We search 10 crystals of three elements for a density of 3.815 g/cm³. The tolerance is 0.080 g/cm³. Candidates are calculated one at a time with PBE in the unnamed code. Each candidate's mean atomic mass is known in advance, as follows:

```
candidate	mean atomic mass (u)
NbAl4N3 (Im-3m)	30.36
Ti2BiO3 (P-3m1)	58.79
Mg3CdS4 (P4/mmm)	39.20
Zn3PbN (Pm-3m)	83.47
Ca3ZrN3 (R3m)	36.21
Mg2ZnN2 (I4/mmm)	28.40
MgAuCl3 (cubic perovskite)	65.53
Zn3CdTe4 (P-4m2)	102.37
Al2BAs2 (I4/mmm)	42.92
Li3Ta2O (P4/mmm)	66.45
```

For crystals of three elements, mean atomic mass and density tend to rise together. A higher mean atomic mass mostly means a higher density. This trend steers the search. The search begins with Mg3CdS4, which gives 3.479 g/cm³. We are below the target. We pick a crystal with a higher mean atomic mass. That is Al2BAs2, with 42.92 u, and it gives 3.857 g/cm³. This is the crystal we were looking for. Its result matches the target, 3.815 g/cm³.